### Crystals that contain cadmium screened for a target longitudinal speed of sound

Among 11 crystals that contain cadmium, one is sought with a longitudinal speed of sound of 2.39 km/s, within 0.09 km/s. Since each longitudinal speed of sound must be calculated with PET-OMat-S+D3(BJ) in UPET, the candidates are taken one by one.

Values of the volume per atom from earlier calculations are available for all candidates and are listed below.

```
candidate         volume per atom (Å³)
CdHgS2 (P3m1)                   25.598
MgCdHg2SeS3 (Pm)                25.631
Cd4TeSeS2 (Cm)                  28.283
Cd3Te2Se (P3m1)                 32.633
Zn3CdO4 (Pmm2)                  13.109
CdMoSiO6 (P312)                 11.393
RbCdP (P4/nmm)                  26.764
Cs4CdAsP (R3m)                  45.818
Mg2Cd2HgTe5 (C2)                34.048
Cd8Te7Se (Pmm2)                 33.909
Cd2HgTe2S (Imm2)                31.513
```

Earlier results for crystals that contain cadmium show that those with a larger volume per atom mostly have a lower longitudinal speed of sound. This guides the choice of the next candidate.

The calculation for MgCdHg2SeS3, the first candidate, yields 3.62 km/s. Too high. We move to a larger volume per atom and take Mg2Cd2HgTe5, whose volume per atom is 34.048 Å³. The result is 3.10 km/s. According to a straight line through the last two points, the target lies at a volume per atom of about 45.540 Å³. The remaining candidate closest to this is Cs4CdAsP (45.818 Å³), giving 2.36 km/s. The result falls within the tolerance, and the search among the crystals stops here after three runs.